Which biaxial strain in the (010) plane gives ZrTiPb2O6 (Pmm2) the wanted volume per atom

The volume per atom of ZrTiPb2O6 (Pmm2) was to be brought to 13.55 Å³, within 0.02 Å³, by choosing the biaxial strain in the (010) plane. Each run used LDA in CP2K 2026.2. Runs were possible only at 0, +0.75, +1.5 and +2.25 %.

Run 1 was made at 0 % and gave 13.17 Å³.

The value so far was too low. Since stretching a crystal usually gives it more volume, the next run used +0.75 %, which gave 13.30 Å³.

From a straight line through the last two points, the target lay at about +2.19 %. A run at the nearest available setting, +2.25 %, returned 13.56 Å³.

That met the target of 13.55 Å³ within the tolerance, which closed the search.